## Candidate selection for a required volume per atom among crystals of space group P6/mmm

The task is to find which of 12 crystals of space group P6/mmm has a volume per atom of 14.69 Å³, to within 0.50 Å³. The volume per atom is calculated for one candidate at a time with SevenNet-0 in SevenNet. The following table gives the known mean atomic mass for every candidate.

| candidate | mean atomic mass (u) |
|---|---|
| Zn2Bi | 113.2 |
| In2Bi | 146.2 |
| SrScCu10 | 64.0 |
| LaPd5 | 111.8 |
| FeSn | 87.3 |
| ZrB2 | 37.6 |
| SrHfRu6Si4 | 82.1 |
| WSi2 | 80.0 |
| Li3N | 8.7 |
| HfB2 | 66.7 |
| TiB2 | 23.2 |
| ScMn6Sn6 | 83.6 |

In crystals of space group P6/mmm, earlier calculations show the volume per atom tending to be larger when the mean atomic mass is higher. Candidates are chosen with this in mind. Li3N was calculated first and gives 11.22 Å³. The value falls short of the target. We therefore moved to ZrB2, whose mean atomic mass is higher at 37.6 u, and obtained 10.36 Å³. ZrB2 departs from the rule of thumb, its result lying further from the target, so the mean atomic mass alone is an imperfect guide. Next comes HfB2, chosen for its higher mean atomic mass of 66.7 u because the last result was too low, and it yields 9.96 Å³. HfB2 went the wrong way, against the expected trend. Evidently the mean atomic mass does not decide the matter alone. Next comes FeSn, chosen for its higher mean atomic mass of 87.3 u because the last result was too low, and it yields 18.08 Å³. From the last two results, a linear estimate puts the target at a mean atomic mass of roughly 78.7 u. Among those left, WSi2 is nearest with 80.0 u. It yielded 14.19 Å³. That matches the target of 14.69 Å³, so this is the crystal being looked for.